The question is: what thickness of a film with (110) faces brings the mean nearest-neighbour distance of AlP (zinc blende) to 2.3028 Å, to within 0.0030 Å? The calculations use PET-OMat-S in UPET. Only the following settings can be used in a run: 3.9, 7.7, 11.6 and 15.5 Å.

At 15.5 Å, the first run gives 2.3638 Å. The result of the first run, made at the edge of the range of settings, was above the target. This leaves settings on one side only. Of these, 11.6 Å is run next, with the result 2.3571 Å.

That was a step in the right direction, though not far enough. At 3.9 Å, further on, the result is 2.3040 Å. The result meets the target of 2.3028 Å within the tolerance. The search stops here.